At which pressure does the density of RuO4 (C2/c) reach 4.41 g/cm³, within 0.04 g/cm³? Calculations with r2SCAN+rVV10 in VASP answer this question. Calculations can only be run at 0, 2, 4, 6 and 8 GPa.

The search begins at 0 GPa, which gives 3.86 g/cm³. It is known that pressure raises the density. As the current value is too low, the next setting is 4 GPa, and it gives 4.41 g/cm³. That is close enough to 4.41 g/cm³, so the search stops after two runs.